# Crystals of space group R-3m: matching a target maximum zone-centre phonon frequency without LO shift

The task is to find which of 12 crystals of space group R-3m has a maximum zone-centre phonon frequency without LO shift of 150.04 cm⁻¹, within 9.00 cm⁻¹. The maximum zone-centre phonon frequency without LO shift is calculated for one candidate at a time, with PET-OMat-S in UPET. The table below shows the mean nearest-neighbour distance for each candidate. These values come from earlier calculations.

| candidate | mean nearest-neighbour distance (Å) |
|---|---|
| TaAlW2Mo4 | 2.7277 |
| Ga2TeN | 2.4839 |
| Ni2PtSi4 | 2.3668 |
| TbLuTe2 | 3.0372 |
| LaMg2Co9 | 2.5148 |
| GdYBi2 | 3.1824 |
| PdRuSi4 | 2.4504 |
| GdMg2Pt9 | 2.7556 |
| HgSbS2 | 2.8347 |
| Al4Sn | 2.8715 |
| Tl4C3 | 2.3478 |
| CoPd6Pt | 2.6518 |

The candidates are crystals of space group R-3m. For such crystals of space group R-3m, earlier results link a larger mean nearest-neighbour distance with a lower maximum zone-centre phonon frequency without LO shift in most cases. The choice relies on this link.

The first candidate is Tl4C3. Its maximum zone-centre phonon frequency without LO shift comes out at 406.36 cm⁻¹. The result is above the target. So a crystal with a larger mean nearest-neighbour distance comes next: GdYBi2, at 3.1824 Å. It yields 146.32 cm⁻¹. That is the crystal looked for. No further candidates are needed.